Adjusting pressure to reach a chosen volume per atom in Ta2CrN3 (P-62m)

For Ta2CrN3 (P-62m), the volume per atom depends on the pressure. Runs with LAK in VASP find the pressure that gives 10.92 Å³, within 0.02 Å³. The available settings are 0, 3, 6, 9 and 12 GPa. No other setting can be run.

Start at 0 GPa. The run gives 11.14 Å³. The value is too high. We know that pressure lowers the volume per atom. So we move to 3 GPa. The result is 11.03 Å³.

From the last two runs, a straight line puts the target at about 6.0 GPa. At 6 GPa, the closest setting, the run gives 10.92 Å³. This lies within the tolerance. The search is complete after three runs.